This section describes a search among 11 crystals that contain titanium for a density of states near the Fermi level of 0.56 states/eV per atom (tolerance 0.02 states/eV per atom). Candidates were calculated sequentially with PBE+SOC in GPAW. All calculations used structures that had been relaxed beforehand with PBEsol.

The mean atomic mass of each candidate is already known and is listed below.

```
candidate   structure  mean atomic mass (u)
TiNbRu2        P4/mmm                  85.7
Ti4AlInC2       P-6m2                  44.7
TiCoNi2Ge4         Pm                  64.3
TiNbC2         P4/mmm                  41.2
TiRu           P4/nmm                  74.5
Ti2SiGe          Pmmm                  49.1
TiGeSb         P4/nmm                  80.8
Ti2InC       P6_3/mmc                  55.6
Ti3TaSi4         Pmmm                  54.6
ScTiC2           R-3m                  29.2
TiTaW2Mo4        R-3m                 122.5
```

Among crystals that contain titanium, a higher mean atomic mass has in earlier results mostly gone with a higher density of states near the Fermi level. The selection of candidates was guided accordingly. The first calculation, for TiRu, yields a density of states near the Fermi level of 0.85 states/eV per atom. As the result exceeds the target, we turned to TiNbC2, whose mean atomic mass is lower (41.2 u). The calculated value is 0.32 states/eV per atom. Joining the last two points by a straight line suggests a mean atomic mass of roughly 56.3 u. We therefore calculated Ti2InC (55.6 u), the closest of those left, obtaining 0.31 states/eV per atom. The result for Ti2InC moved away from the target, contrary to the rule of thumb, so the mean atomic mass is evidently not the only factor. Since the result is too low, a candidate with a higher mean atomic mass was selected, namely TiCoNi2Ge4 (64.3 u), which gives 0.57 states/eV per atom. Its value matches the target of 0.56 states/eV per atom within the tolerance, so this is the crystal being looked for.